At which strain along [010] under uniaxial stress does the minimum direct gap of Al3InN4 (Cm) reach 2.28 eV, give or take 0.01 eV? Calculations with optB88-vdW in CP2K can answer that. The crystal structures were relaxed beforehand with r2SCAN, a different method from the one used for these values. The possible settings are -3, -1.5, 0, +1.5 and +3 %. Runs at other values are not an option.

The first run, at +3 %, gives 2.42 eV.

The opening run sat at one end of the range of settings, and its value was too high. With only one direction left to explore, we move to +1.5 %, which produces 2.41 eV.

The step was in the right direction but too short, so we go on to 0 % and get 2.35 eV.

On a straight line through the last two points, the target sits at about −1.8 %. The closest setting available is −1.5 %, with a result of 2.28 eV.

That is close enough, and the search ends.